Question: at which biaxial strain in the (001) plane does the density of NiPdPtRu3 (Pmm2) reach 12.95 g/cm³, within 0.02 g/cm³? Answered by calculations with CHGNet 0.3.0 in the chgnet package. Restriction: the setting is limited to -1, 0, +1 and +2 %.

At 0 %, the first run gives 13.08 g/cm³. The value so far is too high. Since stretching a crystal usually lowers its density, the next setting is +1 %, on the side this indicates. It gives 12.96 g/cm³. The result lies within the tolerance around the target 12.95 g/cm³. The search stops after two runs.